# Matching a required transverse speed of sound within crystals that contain palladium

This section searches 11 crystals that contain palladium for a transverse speed of sound of 2.00 km/s, with a tolerance of 0.01 km/s. Each candidate is calculated in turn with EAM using LAMMPS.

The following table reports the volume per atom of each candidate from earlier calculations.

| candidate | volume per atom (Å³) |
|---|---|
| Fe2Ni6Pd3Pt (Pmm2) | 12.367 |
| CoNiPd2 (Cm) | 13.141 |
| Fe2Co2Ni3Pd (Pmm2) | 11.744 |
| PdPt3 (R-3m) | 14.909 |
| ZrPd5 (F-43m) | 16.545 |
| Fe3Pd3Pt2 (P-4m2) | 13.403 |
| Ni2PdPt2 (Cm) | 13.182 |
| Pd5Pt3 (R-3m) | 14.662 |
| ZrCu2Pd (P4/mmm) | 14.912 |
| Fe2Ni4PdPt (Pmmm) | 11.927 |
| CoNiPd2 (P-6m2) | 13.230 |

Within crystals that contain palladium, earlier results link a larger volume per atom to a smaller value of transverse speed of sound in most cases. The candidates are chosen accordingly. For Fe3Pd3Pt2, the first candidate, the calculation gives 2.08 km/s. This result is too high, so the next candidate has a larger volume per atom: PdPt3, with 14.909 Å³. It gives 1.81 km/s. Because the result is too low, Pd5Pt3 is calculated next. Its volume per atom of 14.662 Å³ is smaller, and it yields 2.00 km/s. This crystal matches the target 2.00 km/s, so the search stops here after three runs.